At which pressure does RuAs2 (Pnnm) have a maximum zone-centre phonon frequency without LO shift of 325.0 cm⁻¹, within 2.0 cm⁻¹? To be answered by PBEsol calculations in VASP. Runs are available only at 0, 4, 8 and 16 GPa.

Run 1, at 0 GPa: 305.7 cm⁻¹. Result of the first run is below the target. That run already sat at the limit of the range, so the search can only move one way. 4 GPa gives 315.2 cm⁻¹. From a linear fit to the last two runs, target near 8.1 GPa. Closest setting 8 GPa gives 323.8 cm⁻¹. This is within the tolerance around the target of 325.0 cm⁻¹, so the search ends here after three runs.